# A crystal with a chosen mean nearest-neighbour distance from among crystals that contain hafnium

The question here is which of 14 crystals that contain hafnium has a mean nearest-neighbour distance of 1.9011 Å, within 0.0400 Å. The mean nearest-neighbour distance is calculated with SevenNet-0+D3(BJ) in SevenNet, for one candidate at a time.

Each candidate's mean atomic mass is known beforehand, as the following table shows.

| candidate | mean atomic mass (u) |
|---|---|
| ZrHfTiGeO8 (I-4) | 43.18 |
| SrHfO3 (I4/mcm) | 62.82 |
| Hf2GeSnO8 (Cmm2) | 56.36 |
| Hf2SnPbO6 (Amm2) | 77.89 |
| ZrHf3Se8 (C2/m) | 104.87 |
| HfSnSe2S2 (P2/m) | 86.54 |
| Ba2Hf2S5O (I4/mmm) | 80.79 |
| HfSe2 (P2_1/c) | 112.14 |
| HfSnCl8 (P2) | 58.08 |
| HfSiO4 (I4_1/amd) | 45.10 |
| CaHf2PbO6 (P4/mmm) | 70.03 |
| HfZn2O4 (spinel) | 53.32 |
| HfSi2GeO8 (I-4m2) | 36.27 |
| ZrHf2Se4S2 (Cm) | 92.02 |

Previous calculations on crystals that contain hafnium indicate that the mean nearest-neighbour distance is mostly larger where the mean atomic mass is higher. This relation, limited to crystals that contain hafnium, is used to choose the next candidate.

1. We begin with HfSnCl8, for which the calculation gives 2.3952 Å.
2. Since the result exceeds the target, we turn to a lower mean atomic mass and take HfSi2GeO8, with 36.27 u, which gives 1.6994 Å.
3. Joining the last two results by a straight line suggests a mean atomic mass of about 42.59 u for the target. Among the crystals not yet calculated, ZrHfTiGeO8, with 43.18 u, lies nearest, and its result is 1.8763 Å.

That agrees with 1.9011 Å within the tolerance, so this crystal is the one we were looking for.